There are 12 crystals of space group Immm to choose from. The target is a maximum atomic spin moment of 1.118 μB, with a tolerance of 0.040 μB. The candidates are calculated one after another with PBE in FLEUR. The crystal structures had been relaxed with PBEsol before these calculations.

We begin with known values. The following table gives the density of states near the Fermi level of each candidate from earlier calculations.

| candidate | DOS within 0.2 eV of the Fermi level (states/eV per atom) |
|---|---|
| AlCo2Ir | 1.00 |
| ZnNi4O5 | 0.43 |
| CoIr2 | 1.11 |
| Ni6Pd | 1.58 |
| AlCo2Rh | 0.96 |
| CoMo3 | 1.04 |
| NbCr4N5 | 0.57 |
| Ni2Pd | 1.57 |
| Cr3CN2 | 0.81 |
| Nb2VN3 | 0.57 |
| VW2N3 | 0.66 |
| CoRu3 | 1.38 |

The choice of candidate follows earlier results. For crystals of space group Immm, the maximum atomic spin moment mostly falls as the density of states near the Fermi level rises.

1. For the first run, I chose ZnNi4O5. Its calculated maximum atomic spin moment is 1.504 μB.
2. Since the value is too high, the search moves to a higher density of states near the Fermi level. The next candidate is VW2N3, with 0.66 states/eV per atom. It gives 1.379 μB.
3. Following a linear estimate, the target should lie at a density of states near the Fermi level of about 1.14 states/eV per atom. No remaining crystal is closer to this than CoIr2, at 1.11 states/eV per atom. Its result is 0.787 μB.
4. A straight line through the last two results puts the target at a density of states near the Fermi level of about 0.86 states/eV per atom. Of the remaining candidates, Cr3CN2 comes nearest, with 0.81 states/eV per atom. It gives 1.516 μB.
5. I drew a straight line through the last two results. It meets the target at a density of states near the Fermi level of roughly 0.97 states/eV per atom. AlCo2Rh is nearest to this, with 0.96 states/eV per atom, and gives 1.648 μB.
6. With AlCo2Rh, the search moved in the wrong direction. This goes against the rule of thumb. Other things besides the density of states near the Fermi level must matter. The next step follows. Since the value is too high, the search moves to a higher density of states near the Fermi level. The next candidate is CoMo3, with 1.04 states/eV per atom. It gives 1.126 μB.

The result lies within the tolerance. This crystal is the answer, found after six runs.